Goal: the share of Ni replaced by Ag at which the maximum atomic spin moment of FeNiPt2 (P4/mmm) reaches 3.254 μB, within 0.006 μB. Calculations use WC in SIESTA 5.4.2. Structures come from an earlier relaxation with PBE. The available settings are 0, 33.3, 66.7 and 100 %. No others can be run.

The search starts at 66.7 %, which gives 3.299 μB. Above target. With one point the trend is unknown, so 0 % is tried next. Result: 3.204 μB. Drawing a straight line through the two latest runs points to about 35 %. So the next run is at 33.3 %, which gives 3.255 μB. This is within the tolerance. The search ends here.